Here we look for a crystal with an effective electron mass of 0.50 mₑ, within 0.02 mₑ, among 8 crystals of three elements. One candidate at a time is calculated with PBEsol using Quantum ESPRESSO. As a preparation step, all crystal structures were relaxed with PBE. Earlier calculations give the band gap of each candidate, listed in the table below.

```
candidate,band gap (eV)
GaInO3 (R3c),1.39
Y2ZrO5 (Cmcm),4.26
YGa2N3 (P3m1),1.19
BaZrO3 (cubic perovskite),3.08
GaInP2 (P-4m2),0.66
SnSiO4 (F-43m),2.76
MgCdS2 (R-3m),1.26
AlBN2 (Cm),2.09
```

Among crystals of three elements, those with a larger band gap have mostly shown a larger effective electron mass in earlier results. That rule guides the choice here. The first candidate is GaInP2, and its effective electron mass comes out as 0.06 mₑ. Because the result is too low, we choose SnSiO4, whose band gap of 2.76 eV is larger. Its result is 0.47 mₑ. Using a straight line through the two latest results, the estimate is a band gap of about 2.91 eV. Of the candidates left, BaZrO3 (3.08 eV) is closest, and its result is 0.50 mₑ. That value is close enough to the target of 0.50 mₑ, and this crystal is the one the search was after. It took three runs.